This search looks for a crystal with a longitudinal speed of sound of 3.8 km/s, within 0.1 km/s, among 13 crystals that contain rhodium. Each candidate is calculated separately with SevenNet-0 as implemented in SevenNet. The candidates and their volume per atom, known from earlier calculations, are as follows.

| candidate | structure | volume per atom (Å³) |
|---|---|---|
| Al2NiRh | P4/mmm | 12.950 |
| RhIr2Mo | P3m1 | 14.788 |
| CoRh | P-3m1 | 12.742 |
| FeCoPtRh | Pmmm | 13.177 |
| RhTe | NiAs type | 20.512 |
| Fe2Ni2Pt3Rh | Cmmm | 13.281 |
| Co3Rh | Cu3Au type | 11.599 |
| TiNbRhMo | F-43m | 15.917 |
| Al3NiRhIr | P3m1 | 13.289 |
| ThAlRh | P-62m | 20.779 |
| Rh2SiGe | P2_1/c | 14.770 |
| PtRhMo2 | Pmm2 | 15.210 |
| LaLuRh6B4 | P6/mmm | 13.542 |

The selection relies on a trend seen in earlier results for crystals that contain rhodium: a larger volume per atom mostly accompanies a lower longitudinal speed of sound.

For the first candidate, CoRh, the longitudinal speed of sound comes out as 5.4 km/s. As the result lies above the target, ThAlRh is chosen next for its larger volume per atom of 20.779 Å³. It yields 3.9 km/s. The result agrees with the target of 3.8 km/s within the tolerance, and this crystal is therefore the one that was sought.